The volume per atom of GeSnTeS (P4/mmm) depends on the pressure. The aim is a value of 24.966 Å³, within 0.200 Å³. The runs use r2SCAN in GPAW 26.7.0. Calculations are available only at 0, 2, 4 and 8 GPa.

At 0 GPa, the first run gives 26.182 Å³. A result that is too high calls for a change of setting. The change is chosen because pressure lowers the volume per atom. 2 GPa is taken next. It yields 25.283 Å³.

The last step brought the value closer but not close enough. The search continues to 4 GPa. The result is 24.523 Å³. Between 2 GPa and 4 GPa there is no further setting. Their results enclose the target of 24.966 Å³. Neither lies within the tolerance. 2 GPa is closest, with 25.283 Å³. The target would be reached at about 2.8 GPa on a straight line.